Calculations with PBEsol in GPAW are used to find the share of Cl replaced by Br at which the volume per atom of CsCdCl3 (cubic perovskite) comes to 32.06 Å³, within 0.20 Å³. The choice is limited to 0, 33.3, 66.7, 83.3 and 100 %, since these are the only settings at which runs can be made.

The search starts at 66.7 %, with a result of 31.25 Å³. The value is below the target, and a single run does not show which way to go. A second run at 33.3 % gives 29.65 Å³.

The last two results, joined by a straight line, reach the target at about 84 %. A run at 83.3 %, the nearest setting, gives 32.05 Å³. The target, 32.06 Å³, is reached within the tolerance, so the search ends.